Screening of crystals of space group C2 that contain oxygen for a chosen band gap

To find which of 12 crystals of space group C2 that contain oxygen has a band gap of 4.65 eV within 0.10 eV, I calculated the candidates one by one using VASP 6.6.1 at the LAK level. All structures had first been relaxed using PBEsol.

The search draws on the known mean atomic mass of each candidate, given in this table.

| candidate | mean atomic mass (u) |
|---|---|
| TiGe2O6 | 32.12 |
| LaYTa2O8 | 59.81 |
| SiCO4 | 17.35 |
| K2SnPbO3 | 64.59 |
| LuYSi2O7 | 39.28 |
| Si6GeSnO16 | 25.66 |
| GeSnO4 | 42.56 |
| Si3SnO8 | 27.58 |
| LaYTaNbO8 | 52.47 |
| Si2GePbO8 | 38.67 |
| Si3GeO8 | 23.74 |
| Si3PbO8 | 34.95 |

In earlier results for crystals of space group C2 that contain oxygen, those with a higher mean atomic mass mostly had a smaller band gap. I relied on this when choosing the next candidate. A first calculation for SiCO4 gave 5.53 eV. This is too high, so I turned to a crystal with a higher mean atomic mass: Si3SnO8, whose mean atomic mass is 27.58 u. It gave 4.24 eV. From the last two results, a linear estimate pointed to a mean atomic mass of about 24.33 u. Among the remaining candidates, Si3GeO8 was closest, with 23.74 u, and its result was 5.40 eV. A straight line through the last two results put the target at a mean atomic mass of about 26.22 u. Of the remaining candidates, Si6GeSnO16 came nearest (25.66 u) and gave 4.64 eV. That places the crystal within the tolerance, and the search among the candidates ended there.